### Identification of a crystal with the required formation energy among crystals that contain arsenic

From 12 crystals that contain arsenic, a crystal with a formation energy of -0.163 eV/atom, within 0.030 eV/atom, is to be found. Candidates are calculated singly with PBE in VASP.

The mean atomic mass, already known for each candidate, is listed below.

```
candidate            mean atomic mass (u)
Sr2Mn6As5 (I4/mmm)                     68
In2AsP (Pca2_1)                        84
Ca2Fe7AsP3 (Pmn2_1)                    49
BaCo2As2O8 (R-3)                       41
Al3AsP2 (Imm2)                         36
Sr2MnZnAs3 (C2/m)                      74
Y2Ni3AsCl (R3m)                        66
Ta2As3P (C2/m)                        103
HgSiBiAs (R3m)                        128
PdAs2O6 (P-31m)                        39
Ca2Ni12As4P3 (P-6)                     56
AlGa2InAsP3 (Cm)                       56
```

For crystals that contain arsenic, earlier calculations indicate that the formation energy is mostly higher where the mean atomic mass is higher. Candidates are selected with this in mind.

A formation energy of -0.579 eV/atom is obtained for Al3AsP2, the first candidate.

Too low. A higher mean atomic mass is chosen next, that of Y2Ni3AsCl (66 u), which yields -0.575 eV/atom.

The result is too low. Ta2As3P, whose mean atomic mass is higher at 103 u, follows and gives -0.508 eV/atom.

Since the value is too low, HgSiBiAs is calculated next for its higher mean atomic mass of 128 u. The result is 0.312 eV/atom.

No crystal meeting the target of -0.163 eV/atom was found. The results and the search rule place the required mean atomic mass in the interval from 103 u to 128 u, and this interval is not reached by any candidate not yet computed. The result closest to it was that of Ta2As3P, with -0.508 eV/atom.